We search 13 crystals of three elements for one with a mean nearest-neighbour distance of 2.5109 Å (to within 0.0400 Å), calculating candidates one by one with PBE in Quantum ESPRESSO.

The table below gives the known mean atomic mass of every candidate.

```
candidate,structure,mean atomic mass (u)
NbRu2Mo,P4mm,97.7
AlAgTe2,I-42d,97.5
GaIn5P6,P3m1,69.1
CrFeB8,C2/m,19.4
SiTeH2,P4/mmm,39.4
YAlN2,I4_1/amd,36.0
TaWSi,Ima2,131.0
TaAlO4,Pc,45.3
In2AgSn,P4/mmm,114.1
LaScO3,Pnma,46.4
MgBeO2,Cm,16.3
RbTlF4,P4/mbm,61.0
LuSc3O6,R3,40.6
```

Earlier results for crystals of three elements show that those with a higher mean atomic mass mostly have a larger mean nearest-neighbour distance, which guides our choice among them.

We start with NbRu2Mo, which gives 2.5961 Å. The result is above the target. Next is AlAgTe2, with a lower mean atomic mass of 97.5 u, giving 2.7004 Å. For AlAgTe2, the value went the wrong way despite its mean atomic mass, which shows that other factors matter too. The search goes on. To bring the value down, the search moves to a lower mean atomic mass and takes RbTlF4 (61.0 u), which gives 2.3470 Å. The last two results point, on a straight line, to a mean atomic mass of about 77.9 u. The nearest remaining crystal is GaIn5P6, with 69.1 u, giving 2.5261 Å. With this result the crystal meets the target of 2.5109 Å, and we stop after four runs.